Which biaxial strain in the (0001) plane brings the minimum direct gap of HgPbTeSe (P6_3mc) to 0.610 eV, within 0.007 eV? PBE+D3(BJ) calculations in PySCF give the answer. The only available settings are 0, +0.8, +1.6 and +2.4 %.

Starting at 0 % gives 0.647 eV. Because the first run already sits at the end of the available range and its result is too high, the search continues on the one remaining side with +1.6 %, which yields 0.565 eV.

A straight line through the two latest runs hits the target at about +0.72 %. At +0.8 %, the nearest available setting, the result is 0.608 eV. The result is within tolerance, which ends the search after three runs.